# Which of the crystals that contain aluminium has the wanted minimum direct gap?

Using HSEsol in VASP 6.6.1, I calculate the minimum direct gap of one candidate at a time until one of 8 crystals that contain aluminium reaches 1.56 eV, within 0.10 eV. The crystal structures used here had already been relaxed with PBE. As a guide, here is the known mean atomic mass of each candidate.

| candidate | structure | mean atomic mass (u) |
|---|---|---|
| ScAl2GaN4 | Cm | 28.1 |
| AlIn2As3 | P3m1 | 80.2 |
| AlInO3 | R32 | 38.0 |
| Al3SbAsP | Cm | 51.4 |
| LaYAl2O6 | P4/mmm | 37.8 |
| LaLuAl2O6 | I-42m | 46.4 |
| GaAl3N4 | P3m1 | 25.8 |
| GaAlAs2 | R3m | 61.6 |

Within crystals that contain aluminium, the earlier data show that a higher mean atomic mass usually means a smaller minimum direct gap. This guides which crystal I look at next. I start with LaLuAl2O6, whose minimum direct gap comes out as 5.32 eV. The result lies above the target. Next I take GaAlAs2, with a higher mean atomic mass of 61.6 u, and obtain 1.40 eV. To bring the value up, I go to a crystal with a lower mean atomic mass: Al3SbAsP (51.4 u). It gives 1.51 eV. This is the crystal I was looking for, so the search ends here.